At which biaxial strain in the (001) plane does the mean nearest-neighbour distance of LaIrSi3 (I4mm) come to 2.559 Å, within 0.002 Å? Calculations with PBE in Quantum ESPRESSO 7.5 are used to answer this. Calculations are available only at the following settings: -2, -1, 0, +1 and +2 %.

Starting at -1 %, the calculation returns 2.539 Å. It is known that stretching a crystal usually moves its atoms apart. As the value was too low, the search moved to 0 %, and the result was 2.549 Å. A linear estimate based on the last two runs points to about +1.0 %, and the nearest available setting, +1 %, yields 2.558 Å. This meets the target within the tolerance. In total, three runs were needed.